The question is which biaxial strain in the (001) plane gives TiC (rock salt) an electron mean free path at 300 K of 23.2 nm, with a tolerance of 0.3 nm. Runs with PBEsol in the unnamed plane-wave code settle it. We can run the calculation only at -1.2, 0, +1.2 and +2.4 %.

The first run, at 0 %, gives 22.2 nm.
Too low a value and only one run leave the direction open. A second calculation at +1.2 % returns 20.4 nm.
A linear estimate from the last two runs places the target near -0.7 %. We run at -1.2 %, the closest available setting, and obtain 23.9 nm.
Between the neighbouring settings -1.2 % and 0 % the result passes the target of 23.2 nm, but neither of them lands within the tolerance. The nearest result belongs to -1.2 % and equals 23.9 nm. A straight line through both results meets the target at roughly -0.7 %.